## Volume per atom of MoP2 (C2/m) tuned by strain along [010] under uniaxial stress

Goal: a volume per atom of 14.228 Å³ (within 0.020 Å³) for MoP2 (C2/m), to be reached by adjusting the strain along [010] under uniaxial stress. All runs used PBEsol in VASP 6.6.1. The runs were limited to -2, -1, 0, +1 and +2 %. No other settings were possible.

Started at 0 %. Result: 14.308 Å³. Result too high. Because stretching a crystal usually gives it more volume, the search moved to -1 %, which returned 14.215 Å³. The search ended here, since the result was inside the tolerance. Total: two runs. An interpolation between the runs put the exact value of 14.228 Å³ at about -0.86 %.